This section describes how I searched 8 crystals of space group R3m for a minimum direct gap of 0.485 eV (within 0.050 eV), computing the minimum direct gap for each candidate in turn with r2SCAN+rVV10 in VASP. The crystal structures had been relaxed with r2SCAN+D3(BJ) before these calculations.

For all candidates, the mean atomic mass is known beforehand. The values are listed below.

| candidate | mean atomic mass (u) |
|---|---|
| ScBiSb2Te6 | 126.31 |
| Sb2Te2Se | 115.54 |
| InSbTe2Se | 114.15 |
| GaTe | 98.66 |
| GaS | 50.89 |
| WSeS | 98.29 |
| GaSe | 74.35 |
| MoS2 | 53.36 |

For crystals of space group R3m, earlier calculations show that the minimum direct gap mostly falls as the mean atomic mass rises: a higher mean atomic mass usually comes with a smaller minimum direct gap. This guided my choice. Starting with GaSe, I obtain 1.401 eV. Since the result exceeds the target, the next candidate has a higher mean atomic mass. I took InSbTe2Se (114.15 u) and obtained 0.424 eV. Because this is too low, I picked GaTe next, with a lower mean atomic mass (98.66 u). The calculation yields 1.063 eV. The closest value I obtained was 0.424 eV, for InSbTe2Se. Taken together with the rule used to guide the search, the results so far place the mean atomic mass of the wanted crystal between 98.66 u and 114.15 u. Because none of the remaining untried candidates lies in that window, the search ends here without a match.